Identifying a crystal with a given shear modulus among crystals of the NiAs type

Among 13 crystals of the NiAs type, we look for a shear modulus of 31.30 GPa, allowing a tolerance of 4.00 GPa. The shear modulus is computed with PET-OMAD-S in UPET 0.3.1, one candidate at a time. As a starting point, the table below gives the formation energy of each candidate, taken from earlier calculations.

```
candidate  formation energy (eV/atom)
GaAs                          −0.0237
YTe                           −1.3948
NbP                           −1.0379
PtSn                          −0.5928
InP                            0.0416
InN                            0.3178
VN                            −1.2980
InAs                          −0.0202
CdAs                           0.1616
MgS                           −1.4691
AuSn                          −0.2048
GaN                           −0.0412
AlAs                          −0.2616
```

Earlier results for crystals of the NiAs type show a tendency for the shear modulus to be lower when the formation energy is higher. This is used to guide the selection.

The search begins with InP. Its shear modulus is 22.77 GPa.

The result lies below the target. Moving to a lower formation energy, we calculate GaAs (formation energy −0.0237 eV/atom) and find 11.48 GPa.

The result for GaAs moved away from the target, against the rule of thumb, so the formation energy is not all that counts. The search continues. Since the result is too low, the next candidate should have a lower formation energy. We choose AlAs, with −0.2616 eV/atom, and obtain 27.96 GPa.

The search thus ends with this crystal, which meets the target within the tolerance.